## Which of the sheets that contain iodine has the electron affinity we want

Which of these 9 sheets that contain iodine has an electron affinity of 4.427 eV, within 0.070 eV? We find out by calculating electron affinity for one candidate after another with PBE+D3(BJ) in the unnamed plane-wave code.

For each candidate, the band gap is already known from earlier calculations, as shown in the table.

```
candidate          form  band gap (eV)
NbI2O          3 layers          0.764
CaPb3I8        2 layers          2.750
CaCdI4         4 layers          2.357
LaYI2O2    single layer          3.577
SrIF       single layer          4.612
PbI2           2 layers          2.451
CrI3           2 layers          1.170
BiSbS2I2   single layer          1.629
MgCdI4         2 layers          2.296
```

Looking at earlier results for sheets that contain iodine, we see that a larger band gap usually comes with a smaller electron affinity. That tells us where to look.

Starting with LaYI2O2, the result is 2.761 eV. Too low. Next is CrI3, whose band gap is smaller at 1.170 eV, and it gives 4.468 eV. So the search stops here: this crystal is the one, found after two runs.